Calculations with the unnamed code, using PBEsol, are employed to determine the biaxial strain in the plane normal to [001] at which the volume per atom of ZrN (rock salt) equals 11.6 Å³ to within 0.1 Å³. Calculations are, however, available only at -4.35, -0.82, 0 and +0.84 %, so the answer must be drawn from these settings alone.

Starting at 0 %, one obtains 11.8 Å³.

-0.82 % is the setting taken next. The reasoning is straightforward: the value is at present too high, and stretching a crystal usually gives it more volume. At -0.82 % the calculation gives 11.6 Å³.

The target of 11.6 Å³ is thereby met to within the tolerance, and the search stops here.